Locating the pressure at which MnSnO3 (R-3) attains a required mean nearest-neighbour distance

We sought the pressure at which the mean nearest-neighbour distance of MnSnO3 (R-3) reaches 2.071 Å, within 0.002 Å, using PET-OMat-S calculations in UPET 0.3.1. Runs are available at 0, 2.5, 5 and 7.5 GPa and at no other settings.

At 7.5 GPa, the calculated value is 2.061 Å. Because pressure usually brings the atoms closer together, a result that is too low points towards 5 GPa. The calculation at that setting gives 2.070 Å. With the target of 2.071 Å now matched within the tolerance, the search ends after two runs.